## A screen of crystals of space group Pm for a chosen volume per atom

The goal is a volume per atom of 14.9 Å³, within 0.6 Å³, among 11 crystals of space group Pm. Each candidate is calculated in turn, using PBE in VASP. For guidance, the known mean atomic mass of every candidate is listed here.

```
candidate	mean atomic mass (u)
Ti2WMoSi4	61
Ta5NbS4O4	85
Zr2Hf2H7O	47
In3Cu2Ag5	101
Fe2CoAs3	66
Hg8Te3Se3S2	143
Ni2Pt2Si3Ge	83
AlGaSbP	62
Cd8TeSe3S4	87
PdRu3Si2Ge2	76
AlGa4In3As8	78
```

Earlier results for crystals of space group Pm show that those with a higher mean atomic mass mostly have a larger volume per atom. This guides the choice of candidates.

A first run on Cd8TeSe3S4 yields 28.6 Å³. Above target, so we choose a lower mean atomic mass. Zr2Hf2H7O (47 u) gives 9.4 Å³. A linear estimate based on the last two results gives a mean atomic mass of about 58 u. Of the remaining crystals, Ti2WMoSi4 is closest at 61 u, and its result is 14.6 Å³. Here the search ends, since this is the crystal that was looked for.